### Which of the crystals of space group P-3m1 that contain oxygen has the wanted Young's modulus

We seek, among 13 crystals of space group P-3m1 that contain oxygen, a crystal with a Young's modulus of 48.1 GPa. A deviation of 7.0 GPa is accepted. Each candidate is calculated separately with SevenNet-l3i5, using SevenNet.

The table below gives the formation energy of each candidate, taken from earlier calculations.

| candidate | formation energy (eV/atom) |
|---|---|
| TiAl2PbO6 | −2.356 |
| CdCu2SiO4 | −0.844 |
| ZrAl2PbO6 | −2.483 |
| MgZnCdO3 | −1.641 |
| HfAl2PbO6 | −2.543 |
| Ag8OF3 | −0.552 |
| Ba3TiNb2O9 | −2.876 |
| Ba3Zr2HfO9 | −3.283 |
| Sc2GaInO6 | −2.454 |
| Ba2SrTi3O9 | −3.098 |
| AlGa3Cu4O8 | −1.512 |
| AlGaHg2O4 | −1.460 |
| AlGaIn2O4 | −1.720 |

Earlier results suggest a rule that holds for crystals of space group P-3m1 that contain oxygen. Where the formation energy is higher, the Young's modulus is mostly lower. We follow this rule in choosing candidates.

First, TiAl2PbO6 is calculated. Its Young's modulus is 136.8 GPa. This is too high. The next candidate should have a higher formation energy. We take CdCu2SiO4, with a formation energy of −0.844 eV/atom. It gives 51.8 GPa. The search is complete after two runs. This is the crystal sought.